The aim here is to find the pressure at which ZnAlGaSe4 (I-4) has a mean nearest-neighbour distance of 2.409 Å, give or take 0.001 Å, using calculations with PET-OMat-S+D3(BJ) in UPET. The choice is limited, as the calculations can be carried out only at 0, 0.5, 1 and 2 GPa.

At 0 GPa, the starting point, the result is 2.419 Å. At this point the value is too high. It is well established that pressure usually brings the atoms closer together, so 1 GPa is the sensible next step. It gives 2.409 Å. The result is within the tolerance, so the search finishes after two runs.